### Tuning the density of Si4SnC5 (R3m) by biaxial strain in the (11-20) plane

The question is at which biaxial strain in the (11-20) plane the density of Si4SnC5 (R3m) reaches 3.99 g/cm³, within 0.01 g/cm³. Calculations with PBEsol in VASP 6.6.1 answer it. The permitted settings are 0, +1.2, +2.4 and +3.6 %. Runs at other settings are not possible.

The search starts at 0 %. The value there is 4.24 g/cm³. It is known that stretching a crystal usually lowers its density. The value reached so far is too high. The next run therefore uses +1.2 %. Its result is 4.16 g/cm³. A linear estimate from the last two runs puts the target near +3.7 %. The run is made at +3.6 %, the closest setting. The result is 3.99 g/cm³. The tolerance is met. The search is complete after three runs.

Table of runs, in order of calculation:

```
strain (%),density (g/cm³)
0,4.24
1.2,4.16
3.6,3.99
```